### AlGa5As6 (Cm): setting the density by varying the biaxial strain in the (001) plane

For AlGa5As6 (Cm), the biaxial strain in the (001) plane is sought at which the density comes to 4.831 g/cm³ (within 0.006 g/cm³). Calculations with GFN1-xTB in tblite were used for this. It should be kept in mind that calculations are possible at -1, -0.5, 0, +0.5 and +1 % and at no other settings.

The initial run was done at +1 % and yields 4.777 g/cm³. The value so far is too low. Since stretching a crystal usually lowers its density, the next run uses +0.5 %, which gives 4.805 g/cm³. From a straight line through the two most recent results, the target should be met near +0.04 %. The run was made at 0 %, the nearest possible setting, giving 4.833 g/cm³. The run at 0 % gives 4.833 g/cm³, which is within the tolerance. The search is therefore complete after three runs.